Calculations with PBEsol in VASP 6.6.1 were made one candidate at a time to find which of 13 crystals of space group P3m1 had a maximum zone-centre phonon frequency without LO shift of 271.4 cm⁻¹, with a tolerance of 20.0 cm⁻¹.

Earlier calculations had already given the bulk modulus for every candidate. These values are collected below.

| candidate | bulk modulus (GPa) |
|---|---|
| Al2GaSb3 | 53.21 |
| BaTiSe3 | 55.58 |
| Mg3Se2S | 51.05 |
| Mg2ZnCdTe4 | 40.03 |
| Zn3HgS4 | 71.58 |
| Hf2TiCN2 | 269.06 |
| Cd4SiGeO8 | 107.96 |
| ZnBeHgTe3 | 49.04 |
| MgCd2Se3 | 50.62 |
| VSiC2 | 213.58 |
| Be2HgS3 | 77.74 |
| Zn2CdTeS2 | 60.70 |
| Zn3Cd3Se5S | 58.45 |

For crystals of space group P3m1, earlier work had found that the maximum zone-centre phonon frequency without LO shift tended to be higher when the bulk modulus was higher. This served as a guide in choosing candidates. Starting with Be2HgS3, the calculation gave 628.4 cm⁻¹. The value lay above the target. The next candidate therefore had a lower bulk modulus: Mg2ZnCdTe4, with 40.03 GPa, which gave 274.6 cm⁻¹. It was thus the crystal that had been looked for, with a result matching the target of 271.4 cm⁻¹.